Tuning the strain normal to the plane of PdRuGe2 (Pmn2_1) through the biaxial strain in the (100) plane

I wanted to find the biaxial strain in the (100) plane at which PdRuGe2 (Pmn2_1) has a strain normal to the plane of -1.59 % (tolerance 0.20 %), so I ran Quantum ESPRESSO 7.5 with PBE at several settings. Any run I do has to be at one of -1.5, -0.75, +0.75 and +1.5 %, as no other settings are possible.

I started at +0.75 % and got -0.79 %.

The last result was too high, and since a crystal that is stretched in a plane usually gets thinner across it, +1.5 % was the sensible next setting. That run gave -1.57 %.

This is close enough to -1.59 %, and the search ended with that run.